This search aimed to find the biaxial strain in the (0001) plane that brings the density of NbMoCN (R3m) to 8.36 g/cm³, within 0.01 g/cm³. All runs used PET-OMat-S in UPET. Only the settings -3, -2, -1 and 0 % were available for the runs.

At 0 %, the first calculation gave 8.17 g/cm³. Because stretching a crystal usually lowers its density and the last result was too low, the next setting followed directly: -1 %. Its run gave 8.26 g/cm³. Following a straight line through the last two points, the target should be reached near -2.1 %. We used -2 %, the nearest available setting, and obtained 8.36 g/cm³. With that, the target was met and the search was closed.